**Tuning the basal-plane Drude plasma energy of ZnCu (R-3m) by share of Zn replaced by Pd**

Search for the share of Zn replaced by Pd that brings the basal-plane Drude plasma energy of ZnCu (R-3m) to 6.3 eV, within 0.2 eV, using PBEsol calculations in VASP 6.6.1. Possible settings for the runs: 0, 33.3, 66.7 and 100 % only.

The first calculation, at 66.7 %, comes out at 7.1 eV.

Since the value is too high and one run cannot show the trend, a run at 100 % follows. It gives 5.9 eV. Search ended without a match. The target (6.3 eV) falls between the results for 66.7 % and 100 %, which are adjacent settings, yet both are outside tolerance. 100 % comes nearest with 5.9 eV. Linear interpolation puts the target at roughly 89 %.